**Progress report: strain along [100] under uniaxial stress and the band gap of Al5AsP4 (Imm2)**

I am looking for the strain along [100] under uniaxial stress at which the band gap of Al5AsP4 (Imm2) comes to 1.20 eV (within 0.02 eV), using PBE+D3(BJ) in GPAW. The crystal structures used here had already been relaxed with PBEsol before I ran these calculations. I can only run calculations at the following settings: -3, -2, -1 and 0 %.

At 0 % I get 1.41 eV. Since the first value, taken at one end of the available settings, was too high, the remaining candidates all lie on a single side. Next comes -1 %, and it gives 1.31 eV.

From a straight line through the two most recent points, the target should be near -2.1 %. Running at -2 %, the closest available setting, gives 1.21 eV. Since this is within the tolerance, no further runs were needed.

Below is the full list of my runs up to this point, given in the order I ran them.

| strain (%) | band gap (eV) |
|---|---|
| 0 | 1.41 |
| -1 | 1.31 |
| -2 | 1.21 |